**Biaxial strain in the (001) plane needed for a given in-plane stress in ZrTi3V2N6 (Pmm2)**

We look for the biaxial strain in the (001) plane that brings the in-plane stress of ZrTi3V2N6 (Pmm2) to 6.813 GPa, within 0.800 GPa, using PET-MAD-S 1.6 calculations in UPET. Runs are possible only at the following settings: -1.6, -0.8, +0.8 and +1.6 %.

At −1.6 % the first run gives −8.130 GPa. So far the value is too low, and more stretching needs more tensile stress. Hence the next run uses −0.8 %. Result: −3.951 GPa. Drawing a straight line through the last two results puts the target near +1.26 %. The run at +1.6 %, the nearest setting, gives 7.355 GPa. This meets the target: +1.6 % gives 7.355 GPa, after three runs.